At which shear strain between [110] and [001] does the band gap of BP (zinc blende) reach 1.957 eV, within 0.010 eV? Calculations with GFN1-xTB in tblite answer this. Only the settings 0, +1.12, +2.25 and +3.38 % are available for runs.

We start at 0 %. The result is 2.084 eV. The search started from an extreme setting. That run gave a value that was too high. All remaining settings therefore lie on one side. The next choice was +1.12 %, which gave 2.042 eV. By a linear estimate from the last two runs, the target lies near +3.4 %. The closest setting is +3.38 %. Its result is 1.935 eV. Since the target lies between the results at +1.12 % and +3.38 %, we choose +2.25 %. This gives 1.992 eV. The search stops here with no match. The results for +2.25 % and +3.38 % enclose the target of 1.957 eV, but neither is close enough. Of the two, +3.38 % is closer, with 1.935 eV. A linear estimate puts the target at about +2.9 %.

Each run is listed in the table below, in sequence.

| strain (%) | band gap (eV) |
|---|---|
| 0 | 2.084 |
| 1.12 | 2.042 |
| 3.38 | 1.935 |
| 2.25 | 1.992 |